This study searches among 11 crystals of space group I-42d for one with a band gap of 1.240 eV, to within 0.050 eV, calculating candidates one by one with LDA in GPAW. All crystals were first relaxed with HSE06, and the calculations were then performed on the relaxed structures.

The mean atomic mass of each candidate is known beforehand and appears in the table below.

```
candidate,mean atomic mass (u)
AlCuTe2,86.4
ZnSiSb2,84.2
CdSiP2,50.6
MgSiP2,28.6
MgPbP2,73.4
InCuTe2,108.4
AgInTe2,119.5
Zn2GeO4,38.2
AgGaS2,60.4
GaCuSe2,72.8
AlAgTe2,97.5
```

In earlier results for crystals of space group I-42d, candidates with a higher mean atomic mass have mostly had a smaller band gap. This is used here to narrow the choice.

1. The first calculation, for AgGaS2, yields a band gap of 0.868 eV.
2. Since the last result is too low, Zn2GeO4 is chosen next for its lower mean atomic mass of 38.2 u. The calculation gives 1.905 eV.
3. A straight line through the last two results puts the target at a mean atomic mass of about 52.4 u. Of the crystals left, CdSiP2 comes nearest (50.6 u), and it gives 1.244 eV.

This crystal meets the requirement, and the search is complete after three runs.